### Tuning the volume per atom of TaWMo (Fmm2) by strain along [100] under uniaxial stress

At what strain along [100] under uniaxial stress is the volume per atom of TaWMo (Fmm2) equal to 16.320 Å³, within 0.020 Å³? We answer with EAM runs in LAMMPS. The available settings are limited to -3, -1.5, 0, +1.5 and +3 %.

Start at -3 %: the result is 16.215 Å³. Because stretching a crystal usually gives it more volume, a result that is too low calls for -1.5 % next. It gives 16.306 Å³. This lies within the tolerance, so the search ends after two runs.